The goal is a maximum zone-centre phonon frequency without LO shift of 544.74 cm⁻¹ for Ta2Al3Co (R-3m), give or take 0.60 cm⁻¹. The question is what strain along [11-20] under uniaxial stress gets there. We use HSE06 calculations in the unnamed plane-wave code to find out. Runs were possible at a fixed set of settings only. These were -0.5, 0, +0.5 and +1 %.

The first run is at 0 %. It gives 549.69 cm⁻¹. That is too high. One run does not show which way to go, so we try +0.5 %. It gives 546.20 cm⁻¹. That step went the right way but not far enough. So we go on to +1 %. It gives 543.43 cm⁻¹. The best the search can offer is +1 %, with 543.43 cm⁻¹. It is not within the tolerance. The target of 544.74 cm⁻¹ lies between the results for the neighbouring settings +0.5 % and +1 %. On a straight line between those results, it would be reached at about +0.76 %.